Which biaxial strain in the (001) plane brings the volume per atom of Sr3Hf3Al16 (C2/m) to 20.630 Å³, within 0.030 Å³? The answer is sought with PBE in GPAW 26.7.0. Calculations are available only at the following settings: -3, -2, -1 and 0 %.

The search begins at 0 %, with a result of 20.685 Å³. The value so far is too high. Since stretching a crystal usually gives it more volume, the next run moves to -1 %, which gives 20.533 Å³. Neither -1 % nor 0 % gives a result within the tolerance, although the target of 20.630 Å³ falls between them and no setting lies in between. Of the two, 0 % comes closer, with 20.685 Å³. A straight line through both results meets the target at roughly -0.4 %.